Which of 10 films that contain aluminium has a band gap of 1.987 eV, within 0.100 eV? We calculate the band gap with PBE in VASP, one candidate at a time. From earlier calculations, we already know the mean nearest-neighbour distance of each candidate. The table below lists these values.

```
candidate           crystal structure                     film  mean nearest-neighbour distance (Å)
AlGa2In3N6(10-10)                P31m                   15.2 Å                               1.9747
AlBN2(11-20)                     P3m1                    8.6 Å                               1.5972
AlAu(010)                      P2_1/m                    8.7 Å                               2.5649
Al10Cu3Ru2(101)                     –  10 Å, Ru at the surface                               2.4773
YSc2AlIn2N6(110)                    –  10 Å, Al at the surface                               2.1159
AlMo(100)                        Cmmm                    9.9 Å                               2.6551
Al4SiO8(001)                     C2/m                   22.3 Å                               1.7790
Al2Ga2InSb5(11-20)                R3m                    4.5 Å                               2.6670
Al3Sb2P(100)                    I-4m2                    4.2 Å                               2.4863
AlGaInSb3(11-20)                 P3m1                    4.5 Å                               2.6814
```

For films that contain aluminium, earlier results point to an opposite trend: a larger mean nearest-neighbour distance mostly means a smaller band gap. That trend guides our choice.

The first candidate is AlGa2In3N6(10-10), and its band gap comes out at 0.686 eV. Too low. The next candidate should have a smaller mean nearest-neighbour distance, so we pick AlBN2(11-20), with 1.5972 Å, and get 2.668 eV. From a straight line through the previous two results, the target should sit at a mean nearest-neighbour distance near 1.7269 Å. The best match left is Al4SiO8(001), whose mean nearest-neighbour distance is 1.7790 Å, and it gives 2.570 eV. After three runs, we have to stop here. The results and the search rule point to a mean nearest-neighbour distance somewhere from 1.7790 Å to 1.9747 Å, and no candidate we have not yet tried lies in that window. The nearest we came was Al4SiO8(001)'s value of 2.570 eV.